# Screening crystals of space group P4/mmm for a chosen elastic constant C13

Here 12 crystals of space group P4/mmm are screened for an elastic constant C13 of 29 GPa, with a tolerance of 5 GPa, by calculating one candidate after the other with rev-vdW-DF2 in CP2K. Here are the values of volume per atom for the candidates, all from earlier calculations:

\begin{tabular}{lr}
\hline
candidate & volume per atom (Å³) \\
\hline
TiNbN2 & 10.230 \\
Pb2TeS & 32.249 \\
HfTaGe2 & 19.040 \\
Cd2TeSe & 26.134 \\
K3BaSe2I & 43.566 \\
ZrNbCN & 11.826 \\
Ag3Au & 17.458 \\
HfTiN2 & 10.629 \\
K3BaSe2Br & 41.005 \\
HfTaC2 & 11.567 \\
TiMoN2 & 9.864 \\
Pb2TeSe & 33.330 \\
\hline
\end{tabular}

In earlier results for crystals of space group P4/mmm, those with a larger volume per atom have mostly had a lower elastic constant C13, and this guides the choice here.

The search begins with Pb2TeSe, for which the elastic constant C13 is 7 GPa. The value falls short, so the next choice is Cd2TeSe, whose volume per atom of 26.134 Å³ is smaller. Its result is 32 GPa. That matches the target of 29 GPa, and the search ends after two runs.